Matching a desired transverse speed of sound within a set of crystals that contain gallium

To find a crystal among 9 crystals that contain gallium whose transverse speed of sound is 2.687 km/s, within 0.020 km/s, we run GFN1-xTB calculations in tblite for one candidate at a time.

For each candidate, the mean atomic mass is known in advance, as listed here.

| candidate | structure | mean atomic mass (u) |
|---|---|---|
| Al3Ga2As3P2 | R3m | 50.71 |
| Ga5BAs6 | P3m1 | 67.41 |
| AlGa2As3 | Cc | 65.20 |
| GaInAsP | P3m1 | 72.61 |
| Ga5SbAs4 | Imm2 | 77.01 |
| GaAlAs2 | R3m | 61.64 |
| Ga2In2AsP3 | Cmm2 | 67.12 |
| AlGa2In3P6 | P31m | 58.06 |
| Al3Ga2InAs3P3 | P1 | 54.41 |

The choice is guided by a trend seen in earlier results for crystals that contain gallium: a higher mean atomic mass mostly comes with a lower transverse speed of sound.

A first calculation for AlGa2As3 yields a transverse speed of sound of 2.522 km/s.

Being below the target, this points to a lower mean atomic mass, so we try AlGa2In3P6 at 58.06 u. It yields 2.804 km/s.

A straight line through the last two results puts the target at a mean atomic mass of about 61.02 u. Of the remaining candidates, GaAlAs2 comes nearest with 61.64 u, and it gives 2.541 km/s.

Here the search comes to an end without success. According to the guiding rule and the values computed so far, the wanted crystal should have a mean atomic mass from 58.06 u to 61.64 u, but no untried candidate lies in that range. The nearest result was that of AlGa2In3P6, 2.804 km/s.